Searching crystals that contain scandium for a given band gap

The task is to find, among 14 crystals that contain scandium, one with a band gap of 1.098 eV ± 0.100 eV. The candidates are calculated one after another with rev-vdW-DF2 in VASP 6.6.1. All calculations used structures previously relaxed with PBE.

The mean atomic mass of each candidate is known beforehand. The values are:

| candidate | mean atomic mass (u) |
|---|---|
| Sc2InN3 (Immm) | 41.13 |
| ScPt3 (Cu3Au type) | 157.55 |
| ScAlGa2In2N6 (Cm) | 43.76 |
| YSc2Al2InN6 (C2) | 35.97 |
| YScAlN3 (Imm2) | 33.81 |
| ScGaInN3 (I4mm) | 45.25 |
| ScAg (CsCl type) | 76.41 |
| ScGa3In2N6 (Cm) | 47.32 |
| Sc10Si3Ge3 (P-62m) | 46.98 |
| ScAl2GaIn2N6 (Cm) | 40.19 |
| YScGa4N6 (Cm) | 41.40 |
| KScCd2F8 (Cm) | 38.40 |
| ScHO2 (Pnma) | 19.49 |
| ScGaInAs3 (I4mm) | 75.71 |

For crystals that contain scandium, earlier results suggest that a higher mean atomic mass usually comes with a smaller band gap, so the choice follows that trend.

We start with ScAl2GaIn2N6, which gives 1.430 eV. The result is above the target. The next candidate should have a higher mean atomic mass, and ScGa3In2N6 (mean atomic mass 47.32 u) gives 0.964 eV. This is too low, so a crystal with a lower mean atomic mass is taken next: ScAlGa2In2N6, with 43.76 u. It gives 1.180 eV. This crystal is the one sought, and the search ends.